At which pressure does the lattice parameter b of AlBN2 (Pmm2) come to 6.446 Å, within 0.030 Å? This question is addressed by PET-OMat-S+D3(BJ) calculations performed with UPET 0.3.1. Runs are available exclusively at 0, 1, 2 and 4 GPa, and no intermediate settings were examined.

An initial run at 0 GPa yields 6.854 Å. The present value is too high. Because pressure usually shortens the lattice parameters, the appropriate next setting is 2 GPa, and this yields 6.431 Å. Agreement with 6.446 Å is thus achieved within the tolerance, concluding the search after two runs. Interpolating between the calculated points, the target of 6.446 Å itself would be attained at about 1.93 GPa.